**Which of the sheets that contain silicon has the wanted density of states near the Fermi level**

Below, 11 sheets that contain silicon are examined one at a time until one has a density of states near the Fermi level within 0.010 states/eV per atom of 0.188 states/eV per atom. Each density of states near the Fermi level is calculated with rev-vdW-DF2 in VASP.

The table below lists the mean nearest-neighbour distance of each candidate, taken from earlier calculations.

| candidate | form | mean nearest-neighbour distance (Å) |
|---|---|---|
| Si2SnC3 | 2 layers | 1.8370 |
| CdSiS3 | single layer | 2.4307 |
| CaSiTe3 | single layer | 2.9065 |
| ZnSiS3 | single layer | 2.3112 |
| Zn3SiSe | single layer | 2.4640 |
| Si2Pb3C3 | single layer | 2.0482 |
| Si4SnPbC4 | 2 layers | 2.0291 |
| MnSiS3 | single layer | 2.3213 |
| Si4Ge2SnC3 | 2 layers | 2.0363 |
| Si3SnPbC3 | 2 layers | 2.0631 |
| CdSiTe2Se | single layer | 2.7773 |

We rely on a trend seen in earlier results for sheets that contain silicon. Those with a larger mean nearest-neighbour distance mostly have a higher density of states near the Fermi level.

First we calculate Si3SnPbC3, which gives 0.230 states/eV per atom.

The value is too high, which points to a smaller mean nearest-neighbour distance. The next choice, Si4SnPbC4 at 2.0291 Å, yields 0.165 states/eV per atom.

The value lies below the target. The next candidate, Si2Pb3C3, has a larger mean nearest-neighbour distance of 2.0482 Å and yields 0.208 states/eV per atom.

Since the result exceeds the target, the next choice is Si4Ge2SnC3, whose mean nearest-neighbour distance of 2.0363 Å is smaller. It yields 0.181 states/eV per atom.

This is the crystal we were looking for, and the search ends here.